Which of the films that contain selenium has the ionisation energy we want

You wanted to know which of the 10 films that contain selenium has an ionisation energy of 4.8 eV, within 0.1 eV. Since the ionisation energy has to be calculated for one candidate at a time, I ran them one after another with PBE in GPAW 26.7.0. Earlier calculations give the mean nearest-neighbour distance for every candidate, and I have collected these in the following table.

```
candidate          crystal structure                     film  mean nearest-neighbour distance (Å)
Li2Ga2Se3S(11-20)                  –    8 Å, S at the surface                               2.3395
In2SeS(100)                   Pmn2_1                    8.2 Å                               2.5330
MgPbSeS(11-20)                   R3m                    4.0 Å                               2.5433
Hg2SeS(10-10)                 P6_3mc                    3.8 Å                               2.5367
BaSe(001)                  rock salt                   10.0 Å                               3.2877
Bi2Se3(001)                     Pnma                   17.1 Å                               2.7786
GeSe2(110)                     I-42d                   10.7 Å                               2.3357
Pb5Se4S(100)                    Immm                    8.7 Å                               2.8505
NaAgSe(110)                        –  10 Å, Ag at the surface                               2.7790
MgSe(110)                zinc blende                   10.5 Å                               2.5480
```

Since earlier results for films that contain selenium show that a larger mean nearest-neighbour distance mostly comes with a lower ionisation energy, I let this guide the choice.

1. My first choice was Bi2Se3(001), and its ionisation energy turned out to be 5.3 eV.
2. That is too high, so next I took a crystal with a larger mean nearest-neighbour distance: NaAgSe(110), whose mean nearest-neighbour distance is 2.7790 Å. It gave 5.5 eV.
3. Against expectation, the value for NaAgSe(110) drifted away from the target, a sign that the mean nearest-neighbour distance is not all that matters. I went on searching. Being too high, the result pointed to a crystal with a larger mean nearest-neighbour distance. That was BaSe(001), at 3.2877 Å, with a result of 4.2 eV.
4. Since the result was below the target, I moved to Pb5Se4S(100), with a smaller mean nearest-neighbour distance of 2.8505 Å, and got 4.8 eV.

That matches 4.8 eV, so this crystal is the one the search was after.